### Finding the strain along [0001] under uniaxial stress that gives MgZnSe2 (P-6m2) a chosen mean nearest-neighbour distance

For MgZnSe2 (P-6m2), the strain along [0001] under uniaxial stress is varied until the mean nearest-neighbour distance reaches 2.504 Å within 0.001 Å, with each run calculated by PBEsol in GPAW. The choice is limited to 0, +1, +2 and +3 %, because runs were possible only at these settings.

A first run at +3 % results in 2.497 Å. With the first run at the limit of the range and its value too low, only the settings on the far side were left to try. +1 % came next and gave 2.508 Å. From a straight line through the last two runs, the target should be reached near +1.7 %. The run at +2 %, the nearest available setting, gives 2.502 Å. Both +1 % and +2 % miss the target of 2.504 Å, one from above and one from below, and no setting lies between them. The closer one is +2 %, which gave 2.502 Å. Drawing a straight line between the two results gives about +1.7 % for the target.

For reference, the runs above are listed in the table below in the order they were performed.

```
strain (%)  mean nearest-neighbour distance (Å)
3                                         2.497
1                                         2.508
2                                         2.502
```